# Screening crystals that contain magnesium by minimum direct gap

Among 8 crystals that contain magnesium, which one has a minimum direct gap of 1.966 eV, to within 0.100 eV? Each candidate is calculated in turn with LAK, using VASP 6.6.1. The geometries come from an earlier relaxation with PBEsol. The mean atomic mass needs no calculation, as it is known for all candidates. It is shown in the table below.

```
candidate          mean atomic mass (u)
MgZnTe2 (P-4m2)                    86.2
Mg2Cd2HgS5 (R3m)                   63.4
Mg2Zn3O5 (R3m)                     32.5
Mg3Hg5SeS7 (P3m1)                  86.2
MgSiO3 (Cm)                        20.1
MgMoO4 (Cmcm)                      30.7
MgZn3O4 (Cm)                       35.6
Mg2SiSnO6 (R3)                     29.1
```

Among crystals that contain magnesium, a higher mean atomic mass has mostly gone with a smaller minimum direct gap in earlier results. This helps us decide which candidate to try. The search begins with Mg2Cd2HgS5, for which the result is 1.628 eV. Too low. A lower mean atomic mass should help, so MgZn3O4 is next, with a mean atomic mass of 35.6 u. It gives 2.022 eV. This crystal meets the requirement, so no further candidates need to be checked.